### Biaxial strain in the (111) plane required for a target density in Cs2AgSbCl6 (Fm-3m)

Search over biaxial strain in the (111) plane for Cs2AgSbCl6 (Fm-3m). Goal: density 3.841 g/cm³ ± 0.006 g/cm³. Each run uses r2SCAN in GPAW. The available settings are limited to 0, +1.2, +2.4 and +3.6 %.

The search begins at +1.2 %, with a result of 3.796 g/cm³. The value is too low. Since stretching a crystal usually lowers its density, the next setting is 0 %, which gives 3.838 g/cm³. The target was 3.841 g/cm³. This result is within tolerance, and the search stops here.